Picking a candidate from crystals of space group I-42m that contain selenium by transverse speed of sound

Which of these 10 crystals of space group I-42m that contain selenium has a transverse speed of sound of 1.87 km/s, to within 0.03 km/s? We find out by calculating candidates one after another with PBEsol in VASP 6.6.1.

Earlier calculations give the following mean nearest-neighbour distance for each candidate.

| candidate | mean nearest-neighbour distance (Å) |
|---|---|
| InCd2AgSe4 | 2.613 |
| InCd2AuSe4 | 2.602 |
| ZnCu2SiSe4 | 2.351 |
| Mg2InAgSe4 | 2.580 |
| CdCu2SiSe4 | 2.375 |
| Mg2GaCuSe4 | 2.457 |
| NaMg2AlSe4 | 2.492 |
| InCd2CuSe4 | 2.489 |
| Zn4TeSe2S | 2.397 |
| MgZn3Se4 | 2.459 |

Earlier results for crystals of space group I-42m that contain selenium show that a larger mean nearest-neighbour distance mostly goes with a lower transverse speed of sound. We use that to guide the choice. The first candidate is Mg2GaCuSe4, and its transverse speed of sound comes out at 2.14 km/s. Too high. Next is Mg2InAgSe4, whose mean nearest-neighbour distance is larger at 2.580 Å, and it gives 1.76 km/s. The result is below target, so a smaller mean nearest-neighbour distance is called for. NaMg2AlSe4 has 2.492 Å and comes out at 1.86 km/s. The search is done, since this crystal is the match. Total: three runs.